## Searching crystals that contain zirconium for a crystal with the formation energy I need

Among 11 crystals that contain zirconium, I looked for one with a formation energy of -3.4253 eV/atom (within 0.1000 eV/atom), calculating the candidates one after another with optB88-vdW in SIESTA 5.4.2.

The candidates and their mean nearest-neighbour distances, as obtained in earlier calculations, are as follows:

\begin{tabular}{lr}
\hline
candidate & mean nearest-neighbour distance (Å) \\
\hline
Zr6PC2N (R3) & 2.324 \\
ZrCl4 (P2/c) & 2.406 \\
Zr2HfMoC2N2 (Pm) & 2.265 \\
Zr2TeS3 (P3m1) & 2.637 \\
ZrZn (CsCl type) & 2.876 \\
Zr2TiO6 (C222) & 1.884 \\
Mg2ZrGeN4 (Cm) & 1.945 \\
ZrSiO4 (I4\_1/amd) & 1.729 \\
Y2ZrPbO6 (R32) & 2.133 \\
ZrO2 (P4\_2/nmc) & 2.091 \\
ZrHfS4 (P2/m) & 2.560 \\
\hline
\end{tabular}

Among crystals that contain zirconium, earlier results indicate that a larger mean nearest-neighbour distance usually goes with a higher formation energy. That trend is used to guide the search.

Y2ZrPbO6 was calculated first and gives a formation energy of -3.1412 eV/atom. Being too high, this calls for a candidate with a mean nearest-neighbour distance that is smaller. Mg2ZrGeN4, at 1.945 Å, gives -0.8239 eV/atom. For Mg2ZrGeN4 the value went the wrong way despite the rule of thumb, which shows that the mean nearest-neighbour distance alone does not decide the outcome. Even so, the search goes on. As the result lies above the target, the search continues with ZrSiO4, where the mean nearest-neighbour distance is smaller at 1.729 Å, and obtains -3.3902 eV/atom. This is the one we were after, which ends the search after three runs.